Calculations with VASP at the PBEsol level are used to find the biaxial strain in the (100) plane at which Si2GeO6 (C222) has a minimum direct gap of 4.547 eV ± 0.020 eV. Calculations are available only at -1.2, 0, +1.2 and +2.4 %.

The first run, at 0 %, gives 4.431 eV. This is too low. A single run does not show which direction raises the value, so a second run is made at -1.2 %. It gives 4.535 eV. This value meets the target within the tolerance, and the search is finished after two runs.